This section describes a search among 9 crystals of space group R3m that contain selenium for one whose maximum zone-centre phonon frequency without LO shift equals 232 cm⁻¹, within 7 cm⁻¹. Each candidate is calculated individually with PET-MAD-S 1.6+D3(BJ) in UPET. Earlier calculations provide the volume per atom for every candidate, as summarised in the following table.

| candidate | volume per atom (Å³) |
|---|---|
| Ga2SeS | 22.83 |
| Bi2Sb2Te5Se | 32.79 |
| ZnHgSeS | 23.88 |
| MgZn6Se7 | 22.80 |
| Mg5Se2S3 | 23.72 |
| AlBiTeSe2 | 26.80 |
| Al2SeS | 23.27 |
| Ga2TeSe | 27.19 |
| Mg7Se3S4 | 23.83 |

Among crystals of space group R3m that contain selenium, a larger volume per atom has mostly been found together with a lower maximum zone-centre phonon frequency without LO shift in earlier results, and the search is directed accordingly.

The search begins with Ga2SeS. Its maximum zone-centre phonon frequency without LO shift is calculated to be 340 cm⁻¹. The value lies above the target. The search therefore moves to AlBiTeSe2, whose volume per atom of 26.80 Å³ is larger, and obtains 306 cm⁻¹. As the result is too high, a candidate with a larger volume per atom is taken next. For Ga2TeSe (27.19 Å³), the calculation gives 295 cm⁻¹. The target has been exceeded, which calls for a larger volume per atom. The next candidate is Bi2Sb2Te5Se, with 32.79 Å³, and the result is 179 cm⁻¹. The search ends without a match. Based on the results so far and the rule that guided the search, the wanted crystal should have a volume per atom between 27.19 Å³ and 32.79 Å³, but none of the remaining candidates falls in that interval. After four runs, the closest result was that of Bi2Sb2Te5Se, at 179 cm⁻¹.